Among 11 crystals that contain cobalt, we look for one with a density of states near the Fermi level of 1.06 states/eV per atom, to within 0.03 states/eV per atom. Candidates are calculated one after another with PBE+D2 in Quantum ESPRESSO. Before these calculations, the structures were relaxed with PBE. For each candidate, the mean atomic mass is already available:

| candidate | mean atomic mass (u) |
|---|---|
| Fe2Co3Cu3 (P4mm) | 59.9 |
| CoNiPdRu (Pmmm) | 81.3 |
| AlCo (CsCl type) | 43.0 |
| ScCo4Si (P-6m2) | 51.5 |
| CoNiSi4 (P4/mmm) | 38.3 |
| TiAlCo2 (P4/mmm) | 48.2 |
| AlCoAg (P3m1) | 64.6 |
| Co3Ni3Pd2 (Pm) | 70.7 |
| YCo4Si (P-6m2) | 58.8 |
| AlCoCu (P3m1) | 49.8 |
| MnCoNiPd (Pmmm) | 69.7 |

The choice is guided by earlier results for crystals that contain cobalt: in these, a higher mean atomic mass mostly comes with a higher density of states near the Fermi level.

1. CoNiSi4 is calculated first and gives 0.20 states/eV per atom.
2. Since the value is below the target, we move to a higher mean atomic mass and take Co3Ni3Pd2, whose mean atomic mass is 70.7 u. The result is 1.25 states/eV per atom.
3. A straight line through the last two results puts the target at a mean atomic mass of about 64.8 u. Of the remaining candidates, AlCoAg comes nearest (64.6 u). It gives 0.78 states/eV per atom.
4. Linear estimate: mean atomic mass about 68.2 u. Nearest remaining candidate: MnCoNiPd, 69.7 u. Result: 1.04 states/eV per atom.

MnCoNiPd meets the target with 1.04 states/eV per atom, after four runs.